### The share of As replaced by Sb at which AlInAsP (R3m) reaches the wanted lattice parameter c

For AlInAsP (R3m), we want a lattice parameter c of 20.86 Å (within 0.04 Å) and ask which share of As replaced by Sb gives it. Calculations with PET-MAD-S 1.6 in UPET were used to find out. The runs were limited to 0, 25, 50, 75 and 100 %, so no other settings were available to us.

We started at 0 % and got 20.04 Å. The value from the first run, at the extreme setting, was too low. With only one direction left to go, we moved on to 25 %. This run gave 20.22 Å. The direction was right but the step too short. At 50 %, further along, the result is 20.41 Å. The last step went the right way but not far enough, so we went on to 75 %. It gives 20.62 Å. We moved in the right direction, just not far enough. Going on to 100 % gives 20.84 Å. This meets the target of 20.86 Å within the tolerance, which ends the search.